Finding the pressure at which ScAgO3 (P6_3cm) reaches a chosen lattice parameter c

Using VASP with PBE, several runs were made to find the pressure at which ScAgO3 (P6_3cm) has a lattice parameter c of 11.26 Å, allowing a difference of 0.01 Å. No settings other than 0, 2, 4 and 8 GPa can be used in the calculations.

A first run is made at 0 GPa, and it gives 11.39 Å. At this stage the value is too high. Since pressure usually shortens the lattice parameters, the search moved to 2 GPa, and the calculation there gave 11.36 Å. From the last two runs, a straight line would reach the target near 8.7 GPa. Since the nearest available setting is 8 GPa, the next run uses it and gives 11.27 Å. The result is within the tolerance, so the search is complete after three runs.